Choosing one of the crystals of space group P4/mmm by its density

The question here was which of the 10 crystals of space group P4/mmm reaches a density of 10.5 g/cm³ to within 0.2 g/cm³. I used PET-OMat-S in UPET and calculated the candidates one after the other.

The table below lists the mean atomic mass of each candidate, which was already known.

```
candidate  mean atomic mass (u)
Ta3Si5                     85.4
Sr2TaSnO6                  57.1
SrCaTi2O6                  31.9
Mn4Ni5Pt                   70.8
HfNbN2                     74.9
K2FeAgH6                   24.8
TaNbP8                     52.2
Cd2SO                      68.2
TaNb3                     114.9
Al2CoRh                    54.0
```

I chose the next candidate based on earlier results for crystals of space group P4/mmm, where a higher mean atomic mass usually comes with a higher density.

The first candidate I calculated was TaNbP8, and its density came out as 5.1 g/cm³. The value was too low. I therefore picked TaNb3, with a higher mean atomic mass of 114.9 u, and got 10.4 g/cm³. I took this crystal as the answer, having made two runs.